# Which of the crystals that contain niobium has the wanted formation energy?

Task: which of 10 crystals that contain niobium has a formation energy of -3.237 eV/atom, within 0.100 eV/atom? We calculate the formation energy with PBEsol in VASP 6.6.1, one candidate at a time.

Earlier calculations provide one more number per candidate, the mean nearest-neighbour distance. See the table.

| candidate | mean nearest-neighbour distance (Å) |
|---|---|
| LaYNb2O8 (P2) | 1.98 |
| Ta3Nb3P4N2 (P1) | 2.38 |
| Nb2CoRu (P4/mmm) | 2.66 |
| HfNbN2 (Cm) | 2.20 |
| TaNb4N5 (Amm2) | 2.21 |
| Ba2HfNbO6 (P4/mmm) | 2.22 |
| NbVAg2O6 (Fm-3m) | 2.05 |
| NbCo4Ir2W (Amm2) | 2.54 |
| KNa2TaNb2O9 (Pm) | 2.06 |
| Nb3CN2 (Immm) | 2.18 |

We use a trend from earlier results. In crystals that contain niobium, a larger mean nearest-neighbour distance usually comes with a higher formation energy. The search begins with HfNbN2, which gives -1.620 eV/atom. This is too high. So we pick a crystal with a smaller mean nearest-neighbour distance: LaYNb2O8, with 1.98 Å. It gives -3.271 eV/atom. This value is close enough to -3.237 eV/atom. We have found our crystal.